Among 11 crystals that contain indium, we look for one whose effective electron mass comes to 0.135 mₑ, with a tolerance of 0.010 mₑ. We compute the effective electron mass candidate by candidate, using PBEsol+D3(BJ) in SIESTA. The table below lists the band gap for each candidate, taken from earlier calculations.

```
candidate,structure,band gap (eV)
In4TeSe2S,Pm,0.362
LiInO2,I4_1/amd,1.980
Ca2In2O5,Ima2,1.102
In3BP4,P-43m,0.510
MgZnIn4S8,F-43m,1.500
Al3InO6,R3,3.556
In7As3P4,Cm,0.375
AlGa3In2N6,Cm,1.116
Al2InN3,Cm,1.767
In2SiGeO7,Cm,2.320
Zn2Al3InO8,Cm,2.307
```

To choose the next candidate, I rely on earlier results for crystals that contain indium: those with a larger band gap mostly have a larger effective electron mass.

For the first candidate, In7As3P4, we obtain 0.030 mₑ. To raise the result, we look for a crystal with a larger band gap. MgZnIn4S8, at 1.500 eV, gives 0.135 mₑ. That is close enough to 0.135 mₑ, and the search ends with this crystal.